The surface energy as a search criterion across films with (010) faces that contain selenium

We search 10 films with (010) faces that contain selenium for a surface energy of 0.340 J/m². The tolerance is 0.020 J/m². Candidates are calculated one after the other with PBEsol in Quantum ESPRESSO 7.5. Known values of mean nearest-neighbour distance from earlier calculations:

```
candidate        crystal structure    film  mean nearest-neighbour distance (Å)
Cd3Te2Se(010)                 Imm2  13.5 Å                               2.6828
AuSe(010)                     C2/m   5.6 Å                               2.4622
Pb2TeSe(010)                Pmc2_1  22.6 Å                               2.9703
V2CoSe4(010)                  C2/m   6.7 Å                               2.3197
Sb4Te3Se3(010)                C2/m   4.1 Å                               2.6407
MgCd3Se2S2(010)                 Cm  10.5 Å                               2.4914
Ti9Se2(010)                   Pbam   7.7 Å                               2.6534
Cd3SeS2(010)                  Imm2   6.3 Å                               2.4922
Pb6Te3Se2S(010)               C2/m  13.2 Å                               2.9020
Hg5Te4Se(010)                   Cm   4.6 Å                               2.6902
```

This trend holds for films with (010) faces that contain selenium in earlier results: a larger mean nearest-neighbour distance mostly means a lower surface energy. It guides the next choice.

1. A first calculation, for V2CoSe4(010), gives 0.818 J/m².
2. Since the value is too high, we try Cd3SeS2(010). Its mean nearest-neighbour distance of 2.4922 Å is larger. The result is 0.450 J/m².
3. Too high, so a crystal with a larger mean nearest-neighbour distance is tried: Sb4Te3Se3(010), at 2.6407 Å, which gives 0.237 J/m².

The search found no matching crystal. Judging by the results and the guiding rule, the wanted mean nearest-neighbour distance lies between 2.4922 Å and 2.6407 Å. The untried candidates all fall outside these limits. Of the computed crystals, Sb4Te3Se3(010) came nearest, at 0.237 J/m².